Calculations with LDA, performed in CP2K 2026.2, are used to locate the thickness of a film with (110) faces at which ZnS (zinc blende) has a minimum direct gap of 2.248 eV, within 0.008 eV. Before these calculations, the structures were relaxed with a different method, r2SCAN. Calculations are available only at the following settings: 5.7, 7.6, 9.5 and 11.4 Å.

At 7.6 Å, the starting point, the calculation returns 2.361 eV. This is too high, and a single run does not show which way to go, so a second run is made at 11.4 Å. It gives 2.212 eV.

With the target enclosed by the runs at 7.6 Å and 11.4 Å, the search continues at 9.5 Å and obtains 2.243 eV. The result falls within the tolerance, which concludes the search.